## Finding a crystal with the wanted band gap among crystals that contain titanium

The question: which of 11 crystals that contain titanium has a band gap of 2.8 eV, within 0.1 eV? We calculate the band gap with HSE06 in VASP 6.6.1, one candidate at a time. The crystal structures had been relaxed beforehand, using PBEsol. Here are the candidates with their known mean atomic mass:

```
candidate,mean atomic mass (u)
HfTiO4 (P4/nbm),48
Cs2TiBr2Cl4 (Imm2),68
TiGeO4 (I4_1/a),31
TiTlSeO (Pmm2),87
HfTiSn2O8 (P-1),49
Mg2ZrTiO6 (P4mm),28
Sr2TiPbO6 (P4mm),53
Ba3TiMoO8 (R3m),53
YTi2AgO6 (Pmn2_1),39
ZrHfTiSiO8 (Imm2),39
TiAlFeCo (F-43m),47
```

Earlier results for crystals that contain titanium show that those with a higher mean atomic mass mostly have a smaller band gap. We use this to guide the choice.

The first candidate is TiAlFeCo, and its band gap comes out as 1.4 eV. Since the result is below the target, we pick Mg2ZrTiO6, with a lower mean atomic mass of 28 u. Result: 4.3 eV. Above the target, so we choose YTi2AgO6, whose mean atomic mass of 39 u is higher, and obtain 2.8 eV. Close enough to 2.8 eV. This crystal is the one we were after.